Using MACE-MPA-0 in MACE, we calculate the density of 9 crystals of three elements one at a time until one lies within 0.500 g/cm³ of 17.202 g/cm³.

Below, the candidates are listed with their known mean atomic mass.

\begin{tabular}{lrr}
\hline
candidate & structure & mean atomic mass (u) \\
\hline
HfNbC2 & P-3m1 & 74 \\
MgZn2Ag & Heusler & 66 \\
ZrHfB2 & P4/mmm & 73 \\
TaPt4Ge & P-6m2 & 172 \\
CaZn2As2 & P-3m1 & 64 \\
Ta2Pb2O7 & Fd-3m & 81 \\
NaAlSi & P4/nmm & 26 \\
Ga2CdSe4 & I-4 & 81 \\
ZrTiW12 & Cmmm & 168 \\
\hline
\end{tabular}

Among crystals of three elements, a higher mean atomic mass has mostly gone with a higher density in earlier results. The search uses this to choose candidates.

The first candidate is Ta2Pb2O7. Its density comes out as 9.359 g/cm³. The result falls short of the target. We pick a crystal with a higher mean atomic mass, ZrTiW12 at 168 u, and obtain 16.950 g/cm³. This crystal is the one that was looked for, and the search ends.